## Finding the share of Sn replaced by Hf that gives SnS2 (Fd-3m) a chosen formation energy

Calculations with r2SCAN, run in GPAW 26.7.0, can tell us at which share of Sn replaced by Hf the formation energy of SnS2 (Fd-3m) comes to -0.530 eV/atom, within a tolerance of 0.070 eV/atom. It helps to keep in mind that the calculations cover just 0, 25, 50, 75 and 100 %, and nothing beyond these settings.

The search opens at 75 %, with a result of -1.461 eV/atom. That is too low, and a single run does not show which way to move, so a second run is made at 25 %. It gives -0.804 eV/atom.

Following a straight line through the latest two runs leads to roughly 4 %. At 0 %, the closest setting, the value is -0.521 eV/atom. This result is within the tolerance, which brings the search to an end.